### Finding the thickness of a film with (110) faces that gives GaP (zinc blende) a chosen electron affinity

We want to find the thickness of a film with (110) faces at which GaP (zinc blende) has an electron affinity of 4.183 eV, give or take 0.040 eV. To find it, we run PBE+D3(BJ) calculations in GPAW. The available settings are limited to 5.8, 9.6, 13.5 and 17.3 Å.

At 13.5 Å, the first calculation yields 4.302 eV. Too high so far. To see which way the value moves, we make a second run at 5.8 Å, which gives 4.905 eV. The change took us further from the target, so the next setting is 17.3 Å, on the opposite side. It yields 4.194 eV. That is within the tolerance, so the search ends here.